Our goal is a crystal with a lattice parameter a of 2.863 Å, within 0.020 Å, chosen from 8 crystals of the CsCl type that contain oxygen. The calculations use LDA in VASP, and we run them for one candidate at a time. We already know the mean atomic mass of every candidate. It is shown in the table below.

| candidate | mean atomic mass (u) |
|---|---|
| MgO | 20 |
| CaO | 28 |
| FeO | 36 |
| ZnO | 41 |
| SmO | 83 |
| SnO | 67 |
| SrO | 52 |
| PbO | 112 |

Earlier calculations on crystals of the CsCl type that contain oxygen show a trend that guides our choice: crystals of this kind with a higher mean atomic mass mostly have a larger lattice parameter a.

The first candidate is SmO. Its lattice parameter a comes out as 2.976 Å. The result is above the target. Moving to a lower mean atomic mass leads to SrO, whose mean atomic mass is 52 u. The calculation gives 3.049 Å. The result for SrO does not follow the rule of thumb and moves away from the target. So we should not rely on the mean atomic mass alone. The search continues. To bring the value down, a crystal with a lower mean atomic mass is needed. CaO, with a mean atomic mass of 28 u, gives 2.854 Å. This falls within the tolerance, so the search is complete after three runs, and this crystal is our answer.